Searching point defects in crystals that contain zirconium for a chosen change in volume per atom

Here are 13 point defects in crystals that contain zirconium. We want one whose change in volume per atom comes to -1.1 %, within 0.2 %. Candidates are calculated one after another with PBE+D3(BJ) in GPAW 26.7.0. Previous work has computed the distance to the site's neighbours for each candidate. The table collects these values.

```
candidate   crystal structure                      defect  mean distance to neighbours (Å)
ZrPdWS6                    Cm  Bi-doped, cell of 27 atoms                           2.9524
ZrHf2S6                 P-3m1  As-doped, cell of 36 atoms                           2.6951
ZrHfTe3Se                P3m1  Sb-doped, cell of 36 atoms                           2.8698
ZrSnS4                   P3m1  Al-doped, cell of 24 atoms                           2.4549
ZrCl3                P6_3/mcm   V-doped, cell of 24 atoms                           2.4562
Zr2HfS6                  C2/m                      25% Sb                           2.5913
ZrHfSe3S                 P3m1  Bi-doped, cell of 24 atoms                           3.0291
ZrHfSe2S2                P3m1  Cl-doped, cell of 24 atoms                           2.6685
ZrSeS                    P3m1  Sb-doped, cell of 27 atoms                           2.9571
Zr2Sn2SeS7               P3m1  Al-doped, cell of 36 atoms                           2.4481
ZrSn3Se8                P-3m1                     12.5% I                           3.0634
ZrMoTeS3                 P3m1  Ta-doped, cell of 24 atoms                           2.4442
ZrHf2Se3S3               P3m1  Sb-doped, cell of 36 atoms                           2.9413
```

Past calculations on point defects in crystals that contain zirconium point to a trend. A larger distance to the site's neighbours mostly comes with a larger change in volume per atom. This guides the choice of candidates.

1. The first candidate is Sb-doped ZrSeS. Its change in volume per atom comes out at -0.5 %.
2. That is too high, so the next candidate should have a smaller distance to the site's neighbours. The choice is Sb-doped ZrHf2Se3S3, whose distance to the site's neighbours is 2.9413 Å. It gives 0.2 %.
3. With Sb-doped ZrHf2Se3S3, the value went the wrong way. The distance to the site's neighbours clearly does not tell the whole story. We continue. Since the value is too high, the next candidate should have a smaller distance to the site's neighbours. We take Sb-doped ZrHfTe3Se (2.8698 Å) and find -0.5 %.
4. This is above the target. A candidate with a smaller distance to the site's neighbours should help, and As-doped ZrHf2S6 has one, at 2.6951 Å. Its result is -0.5 %.
5. The result is too high. The next pick is Cl-doped ZrHfSe2S2, with a smaller distance to the site's neighbours of 2.6685 Å. It returns -0.1 %.
6. The result for Cl-doped ZrHfSe2S2 moved away from the target, against the rule of thumb. So the distance to the site's neighbours is not all that counts. The search goes on. Since the result is too high, V-doped ZrCl3, whose distance to the site's neighbours is smaller at 2.4562 Å, was calculated next, giving -1.1 %.

The result falls within the tolerance. This is the crystal the search set out to find.